**Finding the shear strain between [1-100] and [11-20] that gives WSe2 (P6_3/mmc) a chosen mean nearest-neighbour distance**

The question here is at which shear strain between [1-100] and [11-20] the mean nearest-neighbour distance of WSe2 (P6_3/mmc) reaches 2.508 Å, within 0.001 Å. I answered it with LDA calculations in VASP. The set of possible settings is 0, +2.25, +4.5 and +6.75 %, and no others can be run.

The search begins at +4.5 %. Here the result is 2.501 Å.
This value is too low. One run does not show which way to go. So a second run is made at +6.75 %. It gives 2.493 Å.
A straight line through the last two runs reaches the target at about +2.5 %. The nearest available setting is +2.25 %. It gives 2.508 Å.
This result is within the tolerance of the target. The search ends here.